The task: find, among 9 crystals of four elements, a crystal whose band gap equals 1.901 eV to within 0.100 eV. HSE06@PBE calculations in GPAW 26.7.0 handle one candidate at a time. The calculations start from structures already relaxed with r2SCAN. For each candidate, the mean atomic mass is already known:

```
candidate    structure  mean atomic mass (u)
CaMgGe4O10          P1                    32
AlGaB2N4            Cm                    22
BaSr3Zr2O8        Amm2                    51
Al2Ga4As3P3         P1                    54
Cs6Se2ICl        P-6m2                   112
AlAgTeS             C2                    74
Ba2BiSbO6        Fm-3m                    70
Rb4ZnHgCl8          Pm                    64
Mg2Cd4Se3S3       P3m1                    69
```

For crystals of four elements, earlier results link a higher mean atomic mass mostly to a smaller band gap. We pick candidates with this in mind.

The search begins with CaMgGe4O10 and obtains 4.458 eV. Too high, so we turn to a higher mean atomic mass and pick Ba2BiSbO6 (70 u). The result is 2.698 eV. We need a higher mean atomic mass and take AlAgTeS, with 74 u. It returns 1.952 eV. This meets the target 1.901 eV, so this crystal is the one we look for. The search ends after three runs.